## The biaxial strain in the (001) plane at which Si2Ge3Sn (Imm2) attains a prescribed mean nearest-neighbour distance

We search for the biaxial strain in the (001) plane that gives Si2Ge3Sn (Imm2) a mean nearest-neighbour distance of 2.4404 Å within 0.0020 Å. The mean nearest-neighbour distance is calculated with PBEsol in VASP. Only the settings -2.4, -1.2, 0, +1.2 and +2.4 % are available for calculation.

The search starts at 0 %, which gives 2.4287 Å. The search has so far given a value that is too low. We used the fact that stretching a crystal usually moves its atoms apart to choose the next setting. That setting is +1.2 %. The result is 2.4398 Å. The deviation from 2.4404 Å is within the tolerance. In total, the search took two runs.